### Finding a crystal with a set electron affinity among films that contain oxygen

We search 8 films that contain oxygen for an electron affinity of 5.5 eV within 0.1 eV, calculating each candidate separately with PBE+D3 in CP2K 2026.2. Earlier calculations give the mean nearest-neighbour distance of each candidate, listed below.

```
candidate      crystal structure                    film  mean nearest-neighbour distance (Å)
MgCdO2(001)                    –  8 Å, Cd at the surface                                 2.09
Bi2SO2(100)               I4/mmm                   7.6 Å                                 2.33
AlNO4(100)                   I-4                   9.2 Å                                 1.42
MgZnO2(001)                    –  8 Å, Zn at the surface                                 2.08
GeO2(001)               P4_12_12                   5.4 Å                                 1.72
SiGeO4(010)                   Pc                  15.3 Å                                 1.65
ZnCd3O4(010)                C2/m                   4.9 Å                                 2.05
LaLuO3(11-20)               P3m1                   3.8 Å                                 2.15
```

The search draws on a trend from earlier results: films that contain oxygen with a larger mean nearest-neighbour distance mostly have a smaller electron affinity.

For Bi2SO2(100), the first candidate, the calculation yields 3.5 eV. Since the value is too low, we move to a smaller mean nearest-neighbour distance and calculate ZnCd3O4(010) (2.05 Å), which yields 4.8 eV. To raise the value, the next candidate is GeO2(001), with a smaller mean nearest-neighbour distance of 1.72 Å. It gives 5.9 eV. The search ends without a match. The results so far and the rule that guides the search indicate that the wanted crystal should have a mean nearest-neighbour distance between 1.72 Å and 2.05 Å, but no untried candidate falls in that range. The closest result is that of GeO2(001), at 5.9 eV.